Goal: a mean nearest-neighbour distance of 2.4542 Å for Pt3Te2Se2S2 (single layer), within 0.0010 Å, by choice of biaxial strain in its plane. The runs are done with PBEsol in GPAW. The calculations can be set up for the following settings and no others: -1, 0, +1 and +2 %.

A first run at 0 % returns 2.4613 Å. The value so far is too high. Since stretching a crystal usually moves its atoms apart, the next run uses −1 %. It gives 2.4540 Å. The value is close enough to the target, so the search ends after two runs. For exactly 2.4542 Å, interpolation between the runs gives a setting of about −0.97 %.